### Search over biaxial strain in the (001) plane for a specified strain normal to the plane of GaCuSe2 (I-42d)

At what biaxial strain in the (001) plane does GaCuSe2 (I-42d) have a strain normal to the plane of -1.0 %, within 0.2 %? This is determined by calculation, using LDA in GPAW. Runs are limited to -1.5, -0.75, +0.75 and +1.5 %, and no intermediate settings are available.

Starting at -1.5 %, the value obtained is 1.8 %. The value so far is too high. Since a crystal that is stretched in a plane usually gets thinner across it, the next setting is +0.75 %, on the side this indicates. It gives -0.9 %. This meets the target of -1.0 % within tolerance. The search is complete after two runs.